### Screening gallium-doped crystals for a target maximum gap near the Fermi level

Target: a maximum gap near the Fermi level of 1.817 eV, within 0.100 eV, among 16 gallium-doped crystals. Each candidate is calculated separately with PBEsol in Quantum ESPRESSO.

For each candidate, the change in volume per atom from earlier calculations is as follows.

```json
[
  {"candidate": "Zr2HfSiO8", "crystal structure": "I-4", "defect": "Ga-doped, cell of 48 atoms", "change in volume (%)": 0.9},
  {"candidate": "SrTiO3", "crystal structure": "cubic perovskite", "defect": "Ga-doped, cell of 35 atoms", "change in volume (%)": 0.1},
  {"candidate": "Y3Sc3InN7", "crystal structure": "R3m", "defect": "Ga-doped, cell of 42 atoms", "change in volume (%)": -0.5},
  {"candidate": "Si4SnC5", "crystal structure": "P3m1", "defect": "Ga-doped, cell of 30 atoms", "change in volume (%)": 1.0},
  {"candidate": "LaNbSi2O8", "crystal structure": "I-4m2", "defect": "Ga-doped, cell of 48 atoms", "change in volume (%)": 1.0},
  {"candidate": "SiGeSn2O8", "crystal structure": "Cmmm", "defect": "Ga-doped, cell of 48 atoms", "change in volume (%)": 0.6},
  {"candidate": "GeC", "crystal structure": "zinc blende", "defect": "Ga-doped, cell of 32 atoms", "change in volume (%)": 0.3},
  {"candidate": "ZnSnO3", "crystal structure": "R-3", "defect": "Ga-doped, cell of 40 atoms", "change in volume (%)": 0.4},
  {"candidate": "Zn2Cd2SeS3", "crystal structure": "Cm", "defect": "Ga-doped, cell of 32 atoms", "change in volume (%)": -0.3},
  {"candidate": "ScAl2InS6", "crystal structure": "R3", "defect": "Ga-doped, cell of 40 atoms", "change in volume (%)": 0.3},
  {"candidate": "LiCd5O3F5", "crystal structure": "R3m", "defect": "Ga-doped, cell of 28 atoms", "change in volume (%)": -3.6},
  {"candidate": "AlInAs2", "crystal structure": "P-4m2", "defect": "Ga-doped, cell of 32 atoms", "change in volume (%)": -1.3},
  {"candidate": "SiGeO4", "crystal structure": "Pmmm", "defect": "Ga-doped, cell of 36 atoms", "change in volume (%)": 0.7},
  {"candidate": "ZnSiN2", "crystal structure": "R-3m", "defect": "Ga-doped, cell of 28 atoms", "change in volume (%)": 1.4},
  {"candidate": "ZnIn2Se4", "crystal structure": "I-4", "defect": "Ga-doped, +0.75% biaxial strain in the (001) plane, cell of 35 atoms", "change in volume (%)": 0.8},
  {"candidate": "CaGeN2", "crystal structure": "I-42d", "defect": "Ga-doped, cell of 32 atoms", "change in volume (%)": -0.1}
]
```

Among gallium-doped crystals, a larger change in volume per atom has mostly gone with a larger maximum gap near the Fermi level in earlier results, so the search uses that as a guide.

Starting with Ga-doped ZnIn2Se4, the calculated maximum gap near the Fermi level is 0.845 eV.

The result is below the target, so the next candidate should have a larger change in volume per atom. Ga-doped ZnSiN2 has 1.4 % and comes out at 1.864 eV.

That matches the target of 1.817 eV, and the search is done after two runs.